# Locating a target elastic constant C44 among crystals that contain lanthanum

The search covers 15 crystals that contain lanthanum, with an elastic constant C44 of 14.5 GPa, within 3.0 GPa, as the aim. One candidate at a time is calculated with PBE in VASP 6.6.1. The table below lists the formation energy of every candidate, taken from earlier calculations.

```
candidate         structure  formation energy (eV/atom)
LaSnPb2              P4/mmm                      -0.487
LaPtBi         half-Heusler                      -1.045
La2LuYO6               P3m1                      -3.461
KLaHf2O6             P4/mmm                      -3.308
LaZnSbO              P4/nmm                      -1.765
NaCaLaI6               P312                      -1.600
LaScB2O6                R-3                      -3.072
LaTi2TaO8             I-4m2                      -2.987
LaAl3Ni                I4mm                      -0.562
Li3LaBiP               P3m1                      -0.850
NaLaSO               P4/nmm                      -2.317
LaAlO3     cubic perovskite                      -3.311
La3InB                Pm-3m                      -0.180
La2AlBiO6               R-3                      -2.699
Li3LaSbP               P3m1                      -0.933
```

The choice is guided by earlier results for crystals that contain lanthanum, in which the elastic constant C44 is mostly lower where the formation energy is higher. The calculation for LaTi2TaO8, taken first, yields 33.0 GPa. Since the result lies above the target, the next candidate should have a higher formation energy. The choice is NaLaSO (-2.317 eV/atom), giving 14.1 GPa. The result meets the target of 14.5 GPa within the tolerance, so this is the crystal sought.